The aim is a mean nearest-neighbour distance of 1.962 Å (tolerance 0.001 Å) for MgZnO2 (Pm), to be reached by adjusting the biaxial strain in the (001) plane. All runs are carried out with MACE 0.3.16 at the MACE-MPA-0+D3(BJ) level. No settings other than -2.25, -1.5, -0.75 and 0 % are available for runs.

A first calculation is made at 0 %, with the result 1.975 Å. Because stretching a crystal usually moves its atoms apart, a value that is too high indicates on which side the search should continue. Accordingly, −0.75 % is tried next, and 1.970 Å is obtained. On a straight line through the last two results the target lies near −1.95 %. This is approximated by −2.25 %, which gives 1.962 Å. The tolerance is met, and no further runs are needed. In all, three runs were made.

A complete record of the runs, arranged in the order of execution, is given in the table below.

| strain (%) | mean nearest-neighbour distance (Å) |
|---|---|
| 0 | 1.975 |
| −0.75 | 1.970 |
| −2.25 | 1.962 |